We want the pressure at which Mg2ZnCdO4 (R3m) has a band gap of 1.460 eV, give or take 0.005 eV. The runs below use PBE in VASP. For this one, runs can be done at 0, 1.5, 3 and 4.5 GPa and nowhere in between.

I started at 0 GPa, which gives 1.354 eV. The first run already used the setting at the end of the range, and the value came out too low. That leaves only the settings on one side to try, so the next run was 1.5 GPa. It gave 1.390 eV. A straight line through the last two runs reaches the target at about 4.4 GPa. The nearest available setting is 4.5 GPa, which gives 1.457 eV. That meets the target within the tolerance, and the search ends here.